For MgZnTe2 (P3m1), we look for the share of Zn replaced by Cd at which the lattice parameter c comes to 7.3204 Å within 0.0080 Å. All runs use PBEsol and are done in the unnamed code. Runs can be done at 0, 33.3, 66.7 and 100 %, but not at any setting in between or beyond.

At 0 %, the first result is 7.3016 Å.

The first run used the setting at one end of the range, and its value came out too low. That leaves only settings on one side, so the next run uses 33.3 %. It gives 7.3427 Å. None of the available settings works. The target of 7.3204 Å falls between the results for the neighbours 0 % and 33.3 %, and both miss by more than the tolerance. Of the two, 0 % comes closest with 7.3016 Å. A straight line between the results suggests about 15 %.